**Finding the biaxial strain in the (001) plane that gives CaHf2O5 (Cmcm) the wanted minimum direct gap**

Calculations with VASP 6.6.1 at the r2SCAN+rVV10 level are employed to determine the biaxial strain in the (001) plane at which the minimum direct gap of CaHf2O5 (Cmcm) equals 5.33 eV within 0.01 eV. Before these calculations, all structures were relaxed using r2SCAN. Because runs can be performed only at -1.5, -0.75, 0, +0.75 and +1.5 %, the discussion that follows is confined to these settings.

The search begins at +1.5 %, where the result is 5.12 eV. A value that is too low at the very end of the range leaves only the settings on one side to be tried, and the search accordingly moved to 0 %, where the result was 5.25 eV. Drawing a straight line through the last two points suggests roughly -0.92 %, so the run is made at the nearest setting, -0.75 %, which yields 5.30 eV. On a linear estimate the target lies at about -1.20 %, and at -1.5 %, the nearest setting available, one obtains 5.33 eV. This value is within the tolerance of the target, so no further runs were needed, and the search was complete after four runs.